### Mean nearest-neighbour distance of AlRe3 (Fm-3m) as a function of share of Re replaced by V

We search for the share of Re replaced by V that brings the mean nearest-neighbour distance of AlRe3 (Fm-3m) to 2.6465 Å ± 0.0020 Å, using MS2 in GPAW. Runs are restricted to 0, 33.3, 66.7 and 100 %, with no intermediate settings possible.

Starting from 100 % gives 2.6124 Å. Since the first run, at the extreme setting, came out too low, the search can only move in one direction. 33.3 % comes next and gives 2.6312 Å. The change was in the right direction but too small, so the next run is at 0 %. It gives 2.6453 Å. The tolerance is met, and the search concludes.